Selection from crystals that contain silver for a given band gap

8 crystals that contain silver are candidates. Target band gap: 1.59 eV, within 0.05 eV. Each is calculated in turn with optB88-vdW in Quantum ESPRESSO. Relaxation of the structures was done earlier, with r2SCAN. The candidates, with mean atomic mass as already known:

| candidate | structure | mean atomic mass (u) |
|---|---|---|
| ZnAgAuGeTe4 | I-4 | 119 |
| Ag3Ir3W4Mo2 | Pm | 152 |
| Ag3SBr | Fmm2 | 87 |
| GaAg2BS4 | I-4 | 53 |
| ZnAg2GeTe4 | I-4 | 108 |
| Ag3SBr | R3 | 87 |
| GaAg2BSe2S2 | C2 | 65 |
| Ag3SBr | R32 | 87 |

Among crystals that contain silver, a higher mean atomic mass has mostly gone with a smaller band gap in earlier results. The choice follows this.

Run 1 is Ag3SBr (Fmm2), with band gap at 0.41 eV.

The value lies below the target, and a candidate with a lower mean atomic mass is taken: GaAg2BS4 (53 u), which gives 1.57 eV.

It is within tolerance, so this is the crystal sought.